We want the lattice parameter a of W2MoS9 (Cmmm) to be 9.0227 Å, give or take 0.0040 Å. The setting we change is the pressure. Each run is a GFN1-xTB calculation in tblite 0.8.0. Keep the available settings in mind. They are 0, 0.5, 1 and 2 GPa, and nothing in between.

Our first setting is 0 GPa. It gives 9.0518 Å. With the value too high, we look to what we know: pressure usually shortens the lattice parameters. This points to 1 GPa, which gives 9.0114 Å. A straight line through the last two points meets the target at roughly 0.72 GPa. So we try 0.5 GPa next. The result is 9.0311 Å. The settings 0.5 GPa and 1 GPa are neighbours, and the target of 9.0227 Å lies between their results. Neither result is within the tolerance, though. The closest is 0.5 GPa, with 9.0311 Å. A straight line between the two results reaches the target at about 0.71 GPa.